In search of the right thickness of a film with (110) faces: the surface energy of AlCo (CsCl type)

For AlCo (CsCl type), I searched for the thickness of a film with (110) faces that sets its surface energy to 2.697 J/m², within 0.007 J/m², using LDA in SIESTA. I could only run the calculations at 3.9, 5.9, 7.9 and 9.9 Å, so the answer has to come from those settings.

At 5.9 Å, the result is 2.754 J/m². The result is too high, and I do not yet know which way to turn. At 7.9 Å, I get 2.722 J/m². The last step helped but was not enough. Going on to 9.9 Å, I obtained 2.699 J/m². This is within the tolerance, so the search is over.